# Matching a desired band gap within crystals with the half-Heusler structure that contain phosphorus

Which of 8 crystals with the half-Heusler structure that contain phosphorus has a band gap of 0.47 eV, within 0.02 eV? To answer this, the band gap is calculated candidate by candidate at the PBEsol level using CP2K.

Known values of the mean atomic mass for all candidates are summarised as follows.

| candidate | mean atomic mass (u) |
|---|---|
| YPtP | 105 |
| NaZnP | 40 |
| TiFeP | 45 |
| LiZnP | 34 |
| CaAuP | 89 |
| VFeP | 46 |
| NbFeP | 60 |
| ZnCuP | 53 |

Among crystals with the half-Heusler structure that contain phosphorus, previous calculations show that a higher mean atomic mass generally accompanies a smaller band gap. The selection is informed by this correlation.

For the first candidate, TiFeP, the calculated band gap is 0.00 eV. With the value too low, a lower mean atomic mass is sought, and LiZnP (34 u) is selected. It returns 1.20 eV. A straight line through the last two results places the target at a mean atomic mass of about 41 u. Of the remaining candidates, NaZnP (40 u) comes closest and gives 0.48 eV. As this matches the target within the tolerance, the crystal sought has been found and the search terminates.